# Finding a crystal with a set mean nearest-neighbour distance among crystals of three elements

The target is a mean nearest-neighbour distance of 2.5163 Å, within 0.0400 Å. The candidates are 13 crystals of three elements. Each run uses PET-OMat-S+D3(BJ) in UPET 0.3.1 on one candidate. Each candidate appears below with its known mean atomic mass.

| candidate | structure | mean atomic mass (u) |
|---|---|---|
| B5P3N2 | Imm2 | 17.5 |
| W4Te3Se5 | Pm | 126.1 |
| Zn2TeSe | Pm | 84.3 |
| GaIn2N3 | Cmc2_1 | 56.9 |
| Ga3AlAs4 | P-43m | 67.0 |
| Sc2InN3 | I4/mmm | 41.1 |
| CaSb2O6 | P-31m | 42.2 |
| SrTiO3 | cubic perovskite | 36.7 |
| BaSrO2 | R-3m | 64.2 |
| ScB6N7 | Fmm2 | 14.8 |
| Ba3Zn2As4 | C2/m | 93.6 |
| RbAuCl3 | C2/m | 77.8 |
| Sn2Se3S | P3m1 | 84.4 |

The choice of candidates is guided by earlier results. For crystals of three elements, those with a higher mean atomic mass mostly have a larger mean nearest-neighbour distance.

A first calculation for SrTiO3 yields a mean nearest-neighbour distance of 2.1202 Å.

This result is too low. A crystal with a higher mean atomic mass is therefore next. This is Ga3AlAs4, with a mean atomic mass of 67.0 u. It gives 2.4562 Å.

The last two results define a straight line. It reaches the target at a mean atomic mass of about 72.4 u. RbAuCl3 is nearest among those left, at 77.8 u, and it gives 2.5217 Å.

This value is close enough to the target. No further crystal is checked.